I look among 11 crystals of space group Cm for one with an effective hole mass of 0.340 mₑ, to within 0.010 mₑ. Each candidate is calculated in turn with LDA in CP2K 2026.2. I did not relax the structures with the method used for these numbers. They were relaxed with r2SCAN first. For each candidate the band gap is already known from earlier calculations, as follows.

```
candidate	band gap (eV)
GaAlN2	2.952
Al4Ga2AsP5	1.403
Ga3AlN4	2.344
YScInN3	0.905
Sc3Al3In2N8	1.765
Zn5CdO6	0.354
AlGa6InN8	1.473
ScAl4Ga3N8	3.094
ScGaN2	0.728
Si4Ge5Sn	0.306
YSc4InN6	0.468
```

I go by a trend from earlier results for crystals of space group Cm: the ones with a larger band gap mostly also have a larger effective hole mass.

I start with ScAl4Ga3N8: 1.357 mₑ. The result is too high. Next is Si4Ge5Sn, with a band gap of 0.306 eV, which is smaller. It gives 0.120 mₑ. Linear estimate: a band gap of about 0.802 eV. Among the remaining crystals ScGaN2 comes closest at 0.728 eV. It gives 0.340 mₑ. This is the crystal sought. Search finished after three runs.